## Screening crystals that contain silicon by band gap

Using VASP 6.6.1 at the HSE06 level, we looked for a crystal among 9 crystals that contain silicon whose band gap is 3.70 eV, within 0.20 eV, one calculation at a time. Before the calculations, the structures were relaxed using PBEsol. Each candidate's mean atomic mass, already known, is given below.

| candidate | mean atomic mass (u) |
|---|---|
| MnCdCu4Si2Se8 (Pm) | 69 |
| Si3Ge (Pmm2) | 39 |
| SiGe5Sb8 (Pm) | 98 |
| Si7GeSn4 (Pm) | 62 |
| SiSn3Se8 (C2/m) | 85 |
| Co4Si3Ge (R3) | 49 |
| HfTi2SiO8 (C222) | 36 |
| Hf2SiSnO8 (I-4m2) | 53 |
| LaSiO (R-3m) | 61 |

Going by earlier results for crystals that contain silicon, candidates with a higher mean atomic mass should mostly have a smaller band gap, so the choice is made on that basis.

Starting with Si7GeSn4, we obtain 0.81 eV.

Below the target, hence a lower mean atomic mass: HfTi2SiO8, with 36 u, gives 3.76 eV.

This is the crystal sought, so the search ends here.